# Selecting one of the crystals that contain strontium by elastic constant C44

This section searches 13 crystals that contain strontium for one with an elastic constant C44 of 133.1 GPa within 3.0 GPa. Each candidate's elastic constant C44 is calculated in turn with MACE-MPA-0, using MACE 0.3.16.

Earlier calculations give the following values of mean nearest-neighbour distance for the candidates.

| candidate | structure | mean nearest-neighbour distance (Å) |
|---|---|---|
| SrNbAl2O6 | P4/mmm | 1.9889 |
| SrCuN | P6_3/mmc | 2.3765 |
| SrCeO3 | P3m1 | 2.3110 |
| Ba2SrTi3O9 | P-3m1 | 2.1636 |
| SrCuO2 | P4/mmm | 2.1404 |
| SrSnO2 | R3m | 2.2319 |
| Sr3Zr2SnO9 | P4/mmm | 2.2450 |
| Sr2TiReO6 | Fm-3m | 2.1490 |
| Sr3Rh2O7 | I4/mmm | 2.1460 |
| Sr2MgMoO6 | Fm-3m | 2.1307 |
| SrSc2SnO6 | R3 | 2.1149 |
| Sr4Sb2O | I4/mmm | 2.8616 |
| SrPbO2 | P-3m1 | 2.5911 |

Earlier results for crystals that contain strontium show that those with a larger mean nearest-neighbour distance mostly have a lower elastic constant C44, and this guides the choice of candidates.

Starting with SrCuN gives an elastic constant C44 of 43.0 GPa.

Since the result is below the target, SrSc2SnO6 is chosen next for its smaller mean nearest-neighbour distance of 2.1149 Å. Its result is 57.3 GPa.

The value falls short of the target, so the next candidate should have a smaller mean nearest-neighbour distance. SrNbAl2O6, at 1.9889 Å, gives 133.7 GPa.

That matches the target of 133.1 GPa to within tolerance, so this crystal is the one sought, found after three runs.